The question here is at which biaxial strain in the (001) plane the volume per atom of HfTiO4 (F-43m) reaches 26.797 Å³, within 0.008 Å³. We'll answer it with PBEsol+D3(BJ)+SOC calculations in the unnamed code. The runs are limited to -0.5, 0, +0.5 and +1 %, with nothing in between.

First try: 0 %, which gives 26.703 Å³.

So far the result is too low. The physics helps here: stretching a crystal usually gives it more volume. Following that, we pick +0.5 %, which comes out at 26.754 Å³.

From a straight line through the last two runs, the target should be around +0.92 %. We run at +1 %, the nearest available setting, and get 26.801 Å³.

This is close enough to 26.797 Å³, within the tolerance, so the search is done after three runs.

For reference, this is the full list of runs, kept in the order we ran them.

```json
[
  {"strain (%)": 0, "volume per atom (Å³)": 26.703},
  {"strain (%)": 0.5, "volume per atom (Å³)": 26.754},
  {"strain (%)": 1, "volume per atom (Å³)": 26.801}
]
```